We want to find the biaxial strain in the (001) plane at which CuAuSn4Pb4 (C2) has a mean nearest-neighbour distance of 2.851 Å, to within 0.001 Å, using PBE in VASP. Because runs can only be done at -1, 0, +1 and +2 %, the question has to be settled at one of these settings.

At +2 %, the first calculation yields 2.874 Å.
Our current value is too high. Physics points the way here: stretching a crystal usually moves its atoms apart. Following that, we moved to +1 % and obtained 2.865 Å.
From a straight line through the previous two points, the target should lie at roughly -0.6 %. Running at the nearest setting, -1 %, gives 2.852 Å.
This lies within the tolerance of the target, so the search ends here, after three runs.